Calculations with PBEsol in GPAW are used to identify the pressure that brings the volume per atom of AlN (wurtzite) to 10.46 Å³, within 0.01 Å³. Calculations can be performed only at the following settings: 0, 1.5, 3, 4.5 and 6 GPa.

At 0 GPa, the first run produces a value of 10.53 Å³.

It is known that pressure lowers the volume per atom. As the value at this stage is too high, the search proceeds to 1.5 GPa, which gives 10.46 Å³.

This value lies within the tolerance, and the search concludes.